The aim is to find the share of Te replaced by Se at which Li3TlTe3 (Pm-3m) has a Young's modulus of 34 GPa to within 1 GPa, using PET-MAD-S 1.6 in UPET 0.3.1. Calculations can only be run at the following settings: 0, 33.3, 66.7 and 100 %.

The first run, at 66.7 %, gives 45 GPa. Too high, but a single run gives no direction, so we added a run at 100 %. It gives 53 GPa.

From the last two runs, a linear estimate gives roughly 21 %. The run at 33.3 %, the closest available, yields 38 GPa. Linearly, the target should lie near 16 %. The closest setting available is 0 %, and it gives 33 GPa. That meets the tolerance, and the search finishes after four runs.